## Selecting from crystals of space group Cm by Young's modulus

Sought is the one among 16 crystals of space group Cm whose Young's modulus equals 66.6 GPa within 10.0 GPa. Each candidate is calculated in turn with PET-OMAD-S using UPET. Known values of volume per atom, from earlier calculations, are collected in the table below for all candidates.

```
candidate     volume per atom (Å³)
B6Sb5As                     17.059
Si5Ge3Sn4                   27.366
MgCdTe2                     33.801
Si4SnC5                     11.304
AlGaIn2As3P                 24.700
Pt2SnPb7                    26.448
NaLaZn2Ag2                  21.427
AlGa2InAs2N2                17.426
MgHgS2                      23.852
Al5AsP4                     20.925
TaNbN                       13.153
AlGa2InSbAs3                25.490
Ru2MoSi4Ge2                 13.986
TaVSi2Ge2                   14.316
Hg4TeSe2S                   29.245
Si4GeSnPbC5                 13.776
```

Among crystals of space group Cm, a larger volume per atom has mostly gone with a lower Young's modulus in earlier results, and the search uses this as a guide.

Starting with Si4SnC5, the calculation gives 345.2 GPa. This is too high, so a crystal with a larger volume per atom comes next: Hg4TeSe2S, whose volume per atom is 29.245 Å³. It gives 35.0 GPa. According to a straight line through the last two results, the target corresponds to a volume per atom near 27.417 Å³. Si5Ge3Sn4, whose volume per atom of 27.366 Å³ is closest among those left, yields 64.7 GPa. This is the crystal that was looked for, and the search ends here.